# Finding the biaxial strain in the (001) plane that gives WMo3Te5Se3 (Pm) a chosen volume per atom

We want the biaxial strain in the (001) plane that brings the volume per atom of WMo3Te5Se3 (Pm) to 24.21 Å³, to within 0.07 Å³. Calculations with r2SCAN+D3(BJ) in VASP 6.6.1 are used to find it. Calculations are available only at the following settings: -3, -1.5, 0, +1.5 and +3 %.

The first run, at 0 %, gives 23.85 Å³. So far the result is too low, and stretching a crystal usually gives it more volume. The search therefore moves to +3 %, on the side that corrects this, and obtains 24.45 Å³. The linear estimate from the last two runs is about +1.8 %, so the next run is at +1.5 %, the nearest available setting. It gives 24.16 Å³. The result is within the tolerance, which ends the search.